## On the dependence of the density of NbP (I4_1md) on pressure

At which pressure does the density of NbP (I4_1md) reach 6.591 g/cm³, within 0.020 g/cm³? Calculations with PET-OMAD-S in UPET are used to answer this. Calculations are available at 0, 3, 6 and 12 GPa and at no other settings.

The search opens with a run at 6 GPa, which gives 6.820 g/cm³.

It is known that pressure raises the density. Given a value that is too high, the search turns to 0 GPa, where the result is 6.605 g/cm³.

Since this falls within the tolerance, the search is complete.